The pressure at which the lattice parameter a of Ni3PdSi3Ge (Pm) reaches 5.3638 Å, within 0.0030 Å, was determined by calculations with PET-OMat-S in UPET. Calculations are restricted to the settings 0, 4, 8, 12 and 16 GPa, and no others can be run.

At 4 GPa, the first run gave 5.3921 Å. It is known that pressure usually shortens the lattice parameters. With the current value too high, the search was therefore moved to 12 GPa, where 5.3590 Å was found. Since the target falls between the results at 4 GPa and at 12 GPa, 8 GPa was taken next, lying between them. It gave 5.3723 Å. The target of 5.3638 Å could not be met within the tolerance. It falls between the results for 8 GPa and 12 GPa, two neighbouring settings, and of these 12 GPa is closer, with 5.3590 Å. Interpolating linearly between the two results places the target at about 10.6 GPa.

The runs referred to above are summarised in the following table, in the order in which they were performed.

```
pressure (GPa),a (Å)
4,5.3921
12,5.3590
8,5.3723
```